Which pressure gives SiO2 (rutile) a mean nearest-neighbour distance of 1.7613 Å, within 0.0009 Å? Each run is a PBEsol calculation in VASP 6.6.1. Only the settings 0, 2, 4 and 8 GPa are open for runs.

The first run, at 0 GPa, gives 1.7680 Å. The value so far is too high. Since pressure usually brings the atoms closer together, the next setting is 2 GPa, which gives 1.7656 Å.

On a straight line through the last two runs, the target falls at about 5.6 GPa. The run at 4 GPa, closest to that, gives 1.7632 Å. Still short of the target. Going further, to 8 GPa, gives 1.7585 Å. No available setting is within the tolerance. Between the neighbouring settings 4 GPa and 8 GPa the result passes 1.7613 Å, but neither value is near enough. 4 GPa is closer and gives 1.7632 Å. Drawing a straight line between the two results gives about 5.6 GPa as the crossing point.